The question considered is which of 11 crystals of three elements reaches an elastic constant C13 of 112.56 GPa, with a tolerance of 4.00 GPa. The elastic constant C13 is computed candidate by candidate, with PBE in Quantum ESPRESSO 7.5. Each candidate's volume per atom has already been calculated. The values are given in the table below.

```
candidate           volume per atom (Å³)
Y2MgTe4 (P-6m2)                   40.826
HfTi2N3 (P-3m1)                   10.350
LiInTe2 (P-4m2)                   33.744
NaLuO2 (I4_1/amd)                 12.710
CaPdBr6 (R-3)                     29.982
Al2MoO6 (P4_2/mnm)                 9.835
YGaP2 (P-4m2)                     25.967
ScAlN2 (P4/mmm)                   10.182
CaHfS3 (R32)                      23.688
Cd6Te5Se (P31m)                   35.276
LiBeP (P4/nmm)                    12.980
```

Earlier results for crystals of three elements show that those with a larger volume per atom mostly have a lower elastic constant C13. This guides the choice of the next candidate.

HfTi2N3 is taken first. Its elastic constant C13 comes out as 171.67 GPa.

As the result exceeds the target, the next candidate should have a larger volume per atom. CaHfS3, with 23.688 Å³, yields 49.51 GPa.

Since the result is below target, NaLuO2 is chosen for its smaller volume per atom of 12.710 Å³. It gives 63.42 GPa.

The search closes here without a result. According to the results collected and the rule used to guide the search, a crystal meeting the aim would have a volume per atom from 10.350 Å³ to 12.710 Å³, and no untried candidate lies in this range. The closest approach, 63.42 GPa, belongs to NaLuO2.